Find the share of Al replaced by In that brings the mean nearest-neighbour distance of Al2AsP (Cm) to 2.4373 Å within 0.0090 Å. Calculations use PET-OMAD-S in UPET. Calculations can only be run at the following settings: 0, 16.7, 50, 83.3 and 100 %.

At 100 % the result is 2.5682 Å.

The first run, at the outermost setting, gave a value that is too high. With that, the search can only move in one direction. Next comes 50 %, with a result of 2.4392 Å. This falls within the tolerance, which ends the search.